The aim is to identify, among 14 crystals that contain hydrogen, one with a band gap of 4.866 eV within 0.080 eV. The candidates are calculated one after the other with r2SCAN+D3(BJ) in GPAW 26.7.0. Relaxation of the crystal structures had been carried out with PBE+D3(BJ) before the present calculations were made. The mean atomic mass of each candidate is already known and is listed in the table below.

```json
[
  {"candidate": "Cs2CaH2Cl2", "structure": "P4/mmm", "mean atomic mass (u)": 54},
  {"candidate": "LiH4C3N3O4", "structure": "P-1", "mean atomic mass (u)": 10},
  {"candidate": "NaH4C3N3O4", "structure": "P-1", "mean atomic mass (u)": 11},
  {"candidate": "Rb3HI2", "structure": "P4/mmm", "mean atomic mass (u)": 85},
  {"candidate": "MgH2O2", "structure": "P-3m1", "mean atomic mass (u)": 12},
  {"candidate": "CaH2O2", "structure": "P-3m1", "mean atomic mass (u)": 15},
  {"candidate": "InH3O3", "structure": "P2_1/c", "mean atomic mass (u)": 24},
  {"candidate": "Rb2CaH2Cl2", "structure": "P4/mmm", "mean atomic mass (u)": 41},
  {"candidate": "NaLiH8C6N6O8", "structure": "P1", "mean atomic mass (u)": 11},
  {"candidate": "Mg3H4Se5", "structure": "P-3m1", "mean atomic mass (u)": 39},
  {"candidate": "LiH2N", "structure": "P-42_1m", "mean atomic mass (u)": 6},
  {"candidate": "K3HI2", "structure": "P4/mmm", "mean atomic mass (u)": 62},
  {"candidate": "LiH2N", "structure": "Fddd", "mean atomic mass (u)": 6},
  {"candidate": "Na2CaH2Cl2", "structure": "P4/mmm", "mean atomic mass (u)": 23}
]
```

In earlier results for crystals that contain hydrogen, the band gap mostly falls as the mean atomic mass rises, a higher mean atomic mass going with a smaller band gap. This trend guides the selection. The first candidate is NaH4C3N3O4, for which a band gap of 5.088 eV is obtained. A crystal with a higher mean atomic mass is needed because the last value is too high. The choice falls on Na2CaH2Cl2 (mean atomic mass 23 u), which gives 3.166 eV. A linear estimate from the last two results puts the target at a mean atomic mass of about 12 u. The closest remaining candidate is MgH2O2 (12 u), for which 5.308 eV is obtained. A straight line through the last two points meets the target at a mean atomic mass of about 14 u. The candidate nearest to this among those left is CaH2O2 (15 u), which gives 4.916 eV. Since this value lies within the tolerance, the crystal is identified as the one that was sought, four runs having been made in all.